Finding the pressure that gives Mo (bcc) a chosen lattice parameter a

Our task is to find the pressure at which Mo (bcc) has a lattice parameter a of 3.154 Å, within 0.002 Å. Calculations with spline MEAM, run in LAMMPS, will answer it. Only the settings 0, 3, 6, 9 and 12 GPa are open to calculation, and no values in between can be tried.

At 0 GPa, the starting point, the result is 3.167 Å.

So far the value is too high. Physics gives a clear hint here: pressure usually shortens the lattice parameters. Following that hint, we move to 6 GPa and obtain 3.143 Å.

A straight line through the last two runs reaches the target at about 3.2 GPa. The nearest setting available is 3 GPa, which gives 3.155 Å.

This is within the tolerance, and the search ends here after three runs.